### Screening crystals that contain tantalum for a target refractive index

One at a time, candidates from 12 crystals that contain tantalum are calculated with PBEsol in the unnamed code, until one shows a refractive index of 2.209 within 0.020. Earlier calculations provide the band gap for all candidates, shown in the table.

| candidate | structure | band gap (eV) |
|---|---|---|
| TaCu3Se3S | R3m | 1.6 |
| LiTaNbAgO6 | R3 | 2.1 |
| NaTaO2 | P6_3/mmc | 1.4 |
| KTaO3 | Cmmm | 2.2 |
| TaIrGe | half-Heusler | 0.9 |
| ScTaO4 | Cmc2_1 | 3.5 |
| Ca2TaAlO6 | Fm-3m | 3.6 |
| LuScTa2O8 | I-4m2 | 4.0 |
| Li2TaNbO6 | R3 | 3.5 |
| Mg2TaAlO6 | Fm-3m | 1.7 |
| TaNbV2O10 | Pm | 1.6 |
| LaTaO4 | Cmc2_1 | 3.4 |

Earlier results for crystals that contain tantalum show that those with a larger band gap mostly have a lower refractive index. This guides the choice of the next candidate.

Starting with TaCu3Se3S, the refractive index comes out at 2.698.

The result is above the target. The next candidate, KTaO3, has a larger band gap of 2.2 eV and gives 2.196.

That matches the target of 2.209, and the search stops with this crystal.